In this exercise, we search 11 crystals that contain cadmium for one with a band gap of 1.16 eV, to within 0.05 eV. Each candidate is calculated separately with r2SCAN in VASP.

We start from the formation energy of each candidate, which earlier calculations provide. The values are collected below.

```
candidate,structure,formation energy (eV/atom)
Mg3ZnCd4O8,P1,-1.87
CdSiO3,Cm,-2.02
MgCd3O4,Cmc2_1,-1.61
InCdAgSe3,Cm,-0.59
Cd3Se2S,Imm2,-0.76
Cd4TeSeS2,I-4m2,-0.57
MgCdO2,I-42d,-2.04
Zn2Cd4Se3S3,P-3m1,-0.62
Cd2HgSeS2,Cm,-0.58
Cd5Te3Se2,Cm,-0.63
Cd4CCl4,I4/mmm,-0.48
```

Earlier results tell us something useful here: among crystals that contain cadmium, the band gap is mostly smaller when the formation energy is higher. The choice of candidates follows this trend.

We start with Cd2HgSeS2. Its band gap is 0.70 eV.

We need a higher result, which points to a lower formation energy. Cd3Se2S, with -0.76 eV/atom, gives 1.14 eV.

That is close enough to the target of 1.16 eV, so the search ends with this crystal after two runs.